To find which of 10 crystals that contain gallium came to a formation energy of -0.42 eV/atom, within 0.02 eV/atom, candidates were calculated singly in VASP with PBE.

Values of volume per atom from earlier calculations were available for all candidates and are given below.

\begin{tabular}{lr}
\hline
candidate & volume per atom (Å³) \\
\hline
Al3GaIn4Sb4As4 (R3m) & 29.85 \\
Zn3Ga2GeO8 (Cm) & 11.19 \\
Ti3Al2Ga (P2/m) & 16.04 \\
LuGa2Pd (Cmmm) & 19.20 \\
Ga4Sb2AsP (R3m) & 26.08 \\
Nd3MnGa10 (Pmmm) & 20.47 \\
Tm3Ga8Co3 (Immm) & 16.96 \\
AlGa4Sb2As3 (Cm) & 26.09 \\
AlGa3In2N6 (P3m1) & 12.97 \\
V6Ga16Pt7 (Fm-3m) & 16.31 \\
\hline
\end{tabular}

Earlier results for crystals that contain gallium showed that those with a larger volume per atom mostly had a higher formation energy, and this guided the choice of candidates.

The search began with V6Ga16Pt7, which gave -0.31 eV/atom. A candidate with a smaller volume per atom was needed because the result was too high. Ti3Al2Ga, with 16.04 Å³, gave -0.43 eV/atom. The crystal therefore met the requirement, and the search stopped here.